# Screening films that contain oxygen for a target band gap

Which of 8 films that contain oxygen reaches a band gap of 1.4 eV, within 0.1 eV? To answer this, the band gap is computed with r2SCAN in the unnamed code for one candidate at a time.

The table below lists the mean nearest-neighbour distance of each candidate, as known from earlier calculations.

| candidate | crystal structure | film | mean nearest-neighbour distance (Å) |
|---|---|---|---|
| SnO2(001) | Pbcn | 5.2 Å | 1.9964 |
| LaTaSi2O8(100) | I-4m2 | 6.9 Å | 1.7242 |
| NbWO4(100) | Cmmm | 3.5 Å | 1.9422 |
| ZnO(110) | P4_2/mnm | 13.7 Å | 1.9099 |
| BaSr2CaO4(11-20) | – | 8 Å, Ca at the surface | 2.3505 |
| Y2CO(10-10) | R-3m | 5.0 Å | 2.2299 |
| BiVO4(101) | I4_1/a | 14.0 Å | 1.7978 |
| MgWO4(010) | P2/c | 11.5 Å | 1.8556 |

Since, among films that contain oxygen, the band gap has mostly been smaller where the mean nearest-neighbour distance is larger, the workflow takes this into account when choosing the next candidate.

The first calculation, for LaTaSi2O8(100), yields 3.6 eV. Since the result lies above the target, a crystal with a larger mean nearest-neighbour distance is taken next: SnO2(001), at 1.9964 Å, which gives 1.5 eV. This crystal is therefore the one the search was looking for, and the search ends after two runs.